Among 10 crystals of space group R-3m, one is sought whose Fermi velocity is 3.230 ×10⁵ m/s, within 0.100 ×10⁵ m/s. Each candidate is calculated in turn, using PBEsol in GPAW 26.7.0. The following table collects known values. It lists the mean nearest-neighbour distance of each candidate, as found in earlier calculations.

```
candidate	mean nearest-neighbour distance (Å)
RhRu	2.67
AgPd	2.79
CoPt	2.63
MnCoS2	2.35
TiMo3	2.69
MgZrAs2	2.72
NiRh	2.56
HgPbTe2	3.07
MnCo3	2.42
FeCu	2.49
```

Earlier results for crystals of space group R-3m show that those with a larger mean nearest-neighbour distance mostly have a higher Fermi velocity. This guides the choice. First, AgPd is calculated. The result is 6.608 ×10⁵ m/s. The result is too high. The next candidate is MnCoS2, with a smaller mean nearest-neighbour distance of 2.35 Å. It gives 3.226 ×10⁵ m/s. This crystal is the one sought. The search took two runs.